This section describes how I searched 11 crystals that contain zirconium for an effective electron mass of 0.93 mₑ (within 0.02 mₑ), computing the effective electron mass for each candidate in turn with SCAN in VASP. Prior to these calculations, the crystal structures were relaxed with r2SCAN.

For reference, the candidates and their minimum direct gap, known from earlier calculations, are:

```
candidate            minimum direct gap (eV)
Ca2ZrHfO6 (P4/mmm)                       4.3
Zr3Si6Ge3N16 (P1)                        3.2
ZrO2 (C2/m)                              5.2
Ba2ZrTiO6 (P4/mmm)                       2.8
ZrHf3O8 (P-4m2)                          4.9
Zr3HfO8 (Amm2)                           4.8
ZrHf2GeO8 (P2)                           4.3
ZrSiO4 (Pmma)                            4.6
Ba3Zr2HfO9 (P4/mmm)                      4.0
ZrHf2SiO8 (P2)                           4.2
ZrSi2GeO8 (P3m1)                         4.7
```

Earlier results for crystals that contain zirconium show that those with a larger minimum direct gap mostly have a larger effective electron mass. I used this to guide the choice of the next candidate. For the first candidate, ZrO2, the calculation gives 2.25 mₑ. Since the result exceeds the target, the next candidate has a smaller minimum direct gap. I took Zr3Si6Ge3N16 (3.2 eV) and obtained 0.52 mₑ. Since the result falls short of the target, the next candidate has a larger minimum direct gap. I took Ba3Zr2HfO9 (4.0 eV) and obtained 0.52 mₑ. To raise the result, I turned to ZrSiO4, which has a larger minimum direct gap of 4.6 eV. Its result is 0.93 mₑ. The search therefore ends here, with this crystal as the one sought.